### Finding the share of Se replaced by S at which ZrSn3Se8 (P-3m1) reaches a wanted band gap

Using VASP with r2SCAN, we search for the share of Se replaced by S at which the band gap of ZrSn3Se8 (P-3m1) equals 0.39 eV, allowing 0.03 eV. The crystal structures were relaxed beforehand with r2SCAN+D3(BJ). Runs can be performed at 0, 12.5, 62.5, 75 and 100 %, but not at any intermediate setting.

The first calculation, at 75 %, yields 0.76 eV. Too high so far. To see which way to move, we add a run at 12.5 %, giving 0.52 eV.

The trend is right but the step was too short, so we run at 0 % and get 0.41 eV. This is within the tolerance, so the search ends here after three runs.

All the runs described above appear in the following table, in the order in which they were made.

| share replaced (%) | band gap (eV) |
|---|---|
| 75 | 0.76 |
| 12.5 | 0.52 |
| 0 | 0.41 |